The question was at which thickness of a film with (10-10) faces the mean nearest-neighbour distance of AlN (wurtzite) would reach 1.831 Å, within 0.002 Å, and we answered it with PBE calculations in Quantum ESPRESSO. Only the settings 8.1, 10.8, 13.6 and 16.3 Å are admissible for the calculations.

The first run, at 10.8 Å, gave 1.850 Å.

The value was above the target, but a single point did not show the direction, so we tried 8.1 Å next and got 1.832 Å.

That fell inside the tolerance, and we were done after two runs.